### Searching crystals that contain vanadium for a chosen volume per atom

We have 13 crystals that contain vanadium. We want one whose volume per atom is 12.9 Å³, give or take 0.2 Å³. Candidates are calculated one by one with LDA in GPAW 26.7.0. The mean atomic mass of each candidate is known in advance. Here it is.

| candidate | structure | mean atomic mass (u) |
|---|---|---|
| VB2 | P6/mmm | 24.2 |
| V2PC | P6_3/mmc | 36.2 |
| VZn3 | Cu3Au type | 61.8 |
| V2ZnCdO7 | C2 | 35.6 |
| TaNbVC3 | I4mm | 60.1 |
| VCu3Se3S | R3m | 63.8 |
| TiVCN | P4/mmm | 31.2 |
| Ta2NbVC4 | Pmm2 | 69.2 |
| TaVF | Cm | 83.6 |
| VW | CsCl type | 117.4 |
| TaVC2 | P-6m2 | 64.0 |
| NbVGa6 | C2/m | 70.3 |
| VMo2 | I4/mmm | 80.9 |

Among crystals that contain vanadium, a higher mean atomic mass mostly goes with a larger volume per atom. We use this to choose the next candidate.

Start with TaVC2. The calculated volume per atom is 10.0 Å³. The value falls short. We choose TaVF next, since its mean atomic mass, 83.6 u, is higher. It gives 12.9 Å³. The search ends here. This crystal is the one.